The aim is to find the pressure that gives GaIn4Sb4As (R-3m) a mean nearest-neighbour distance of 2.9355 Å, within 0.0020 Å. This is worked out with a series of calculations using PET-OMat-S in UPET. The possible settings are 0, 0.5, 1 and 2 GPa. Runs at other values are not an option.

We start at 0 GPa and get 2.9430 Å. Physics gives a clear hint here, since pressure usually brings the atoms closer together. As the value so far is too high, the next step is 0.5 GPa, which yields 2.9347 Å. With this result inside the tolerance, the search is complete after two runs. If we interpolate between the runs, exactly 2.9355 Å falls at about 0.452 GPa.